Target: a lattice parameter a of 4.1874 Å for ZnPbTe2 (R-3m), within 0.0050 Å. Setting to vary: pressure. Each value is calculated with r2SCAN in GPAW 26.7.0. Only 0, 1, 2, 3 and 4 GPa can be used as settings.

We start at 0 GPa. The result is 4.2893 Å. The value so far is too high. Since pressure usually shortens the lattice parameters, the next setting is 2 GPa. It gives 4.2328 Å. A straight line through the last two runs reaches the target at about 3.6 GPa. The nearest available setting is 4 GPa. It gives 4.1850 Å. Close enough. The search stops after three runs.